Among 13 crystals of three elements, one is sought whose density equals 5.565 g/cm³, to within 0.200 g/cm³. Candidates are calculated one after another with PBEsol, using the unnamed code. The mean atomic mass of each candidate is already known and is listed in the following table.

```
candidate  structure  mean atomic mass (u)
In3NiAg         P3m1                102.20
Ru3MoSi4       P-6m2                 63.94
Zr3HfCu2          Cm                 96.54
La3YO6            Cm                 60.16
CoNiRu        P2_1/m                 72.90
In2NiCu         C2/m                 87.97
SrNiO3        P6_3mc                 38.86
SiGe2Sn          R3m                 73.01
Fe2SeS         P-6m2                 55.68
NbMo3N4         C2/m                 54.60
AgC2N3          Cmcm                 28.99
In2Co3O2        R-3m                 62.63
Hf4TeO7         Pmm2                 79.46
```

Earlier results for crystals of three elements show that those with a higher mean atomic mass mostly have a higher density, and this tendency guides the choice of candidates.

The first calculation concerns Fe2SeS and yields a density of 7.279 g/cm³.

Because this value is above the target, the next calculation concerns SrNiO3, whose mean atomic mass is lower, at 38.86 u. It returns 5.449 g/cm³.

The result matches the target of 5.565 g/cm³, so this crystal is the one sought, found after two runs.